### Mean nearest-neighbour distance of K2LuAgCl6 (Fm-3m) as a function of pressure

At which pressure does the mean nearest-neighbour distance of K2LuAgCl6 (Fm-3m) come to 2.7552 Å, within a tolerance of 0.0040 Å? This is established through calculations with PBE+D3(BJ) using VASP 6.6.1. Calculations can be performed only at the following settings: 0, 1, 2 and 4 GPa.

A first calculation is carried out at 0 GPa and returns 2.7891 Å. The result so far is too high. The relation that pressure usually brings the atoms closer together determines the side on which the search continues, and the calculation at 2 GPa yields 2.7466 Å.

The results at 0 GPa and 2 GPa fall on either side of the target, so the search continues at 1 GPa, which lies between them. The value obtained is 2.7665 Å. The search ends without a setting that meets the tolerance. The target of 2.7552 Å falls between the values obtained for 1 GPa and 2 GPa, two neighbouring settings, and the nearer result is that of 2 GPa, namely 2.7466 Å. Interpolating linearly between them gives an estimate of about 1.6 GPa.

The complete set of runs is given in the table below, in chronological order.

| pressure (GPa) | mean nearest-neighbour distance (Å) |
|---|---|
| 0 | 2.7891 |
| 2 | 2.7466 |
| 1 | 2.7665 |